## Setting the volume per atom of LiNbO3 (R3c) through the share of Li replaced by Na

To find the share of Li replaced by Na for which the volume per atom of LiNbO3 (R3c) is 11.5 Å³ (within 0.1 Å³), I ran a series of SevenNet-l3i5 calculations in SevenNet. Only 0, 25, 50, 75 and 100 % can be used as settings.

I started at 0 %, which gives 11.1 Å³. The value from the first run, taken at an end of the range, was too low. The settings left to try all lie on the same side of it. Of these, 50 % is next, with a result of 12.0 Å³.

A straight line through the last two runs reaches the target at about 22 %. The nearest available setting is 25 %, which gives 11.6 Å³. That is close enough to the target of 11.5 Å³, and no further runs were needed.